Here 12 crystals that contain sulfur are searched for a density of 0.87 g/cm³, within 0.20 g/cm³. PBE runs in VASP 6.6.1 take them one after another. Known in advance, the mean atomic mass of each candidate is listed below:

| candidate | structure | mean atomic mass (u) |
|---|---|---|
| Ge5S | I4/mmm | 65.9 |
| KAuS2 | P4/mmm | 75.0 |
| MgCdTeS | P3m1 | 74.1 |
| Mg4S | I4/mcm | 25.9 |
| MgNi2S3 | I4/mmm | 39.6 |
| CdHg3S4 | I-42m | 105.3 |
| Zn4S | Im-3m | 58.7 |
| Mg2CdS3 | Cc | 42.9 |
| ScS4 | Pm-3m | 34.6 |
| Zr3S2 | R-3m | 67.6 |
| NbIn2S3 | P6/mmm | 69.8 |
| BeS | P4_32_12 | 20.5 |

Earlier results for crystals that contain sulfur show that a higher mean atomic mass mostly goes with a higher density. This guides the choice.

Starting with Ge5S gives 5.07 g/cm³. Above target, so Mg4S is chosen for its lower mean atomic mass of 25.9 u. It yields 0.94 g/cm³. With this result, the crystal sought is identified.